**Finding the pressure at which TiMo (Cmmm) reaches a chosen density**

The aim here is to find the pressure at which the density of TiMo (Cmmm) reaches 7.658 g/cm³, within 0.030 g/cm³. This is done with calculations using PBE in GPAW. Calculations can only be carried out at the following settings: 0, 4, 8, 12 and 16 GPa.

At 12 GPa, the first calculation gives 7.957 g/cm³. Because pressure raises the density, and the value at this point is too high, it makes sense to move to 8 GPa. This run gave 7.809 g/cm³. A linear estimate from the last two runs gives about 3.9 GPa. The next run is therefore made at 4 GPa, the nearest available setting, and gives 7.653 g/cm³. The result is within the tolerance, so the search is complete after three runs.

To make the steps easier to follow, every run described above is listed in the table below in the order it was made.

```
pressure (GPa)  density (g/cm³)
12                        7.957
8                         7.809
4                         7.653
```